## Biaxial strain in the (0001) plane needed for a chosen in-plane stress in CuPtSn2 (P-3m1)

The question is which biaxial strain in the (0001) plane gives CuPtSn2 (P-3m1) an in-plane stress of -2.919 GPa, within 0.300 GPa. It was answered by calculations with PET-OMAD-S in UPET. Calculations are available only at the following settings: -1.6, -0.8, +0.8 and +1.6 %.

At +1.6 %, the starting point, the result is 2.554 GPa. The value so far is too high. Since more stretching needs more tensile stress, the next setting to try is -0.8 %, which gives -1.453 GPa. A straight-line estimate through the last two runs lands at about -1.68 %. Since -1.6 % is the nearest available setting, that was run next, giving -2.793 GPa. That is close enough to the target of -2.919 GPa, and the search ends.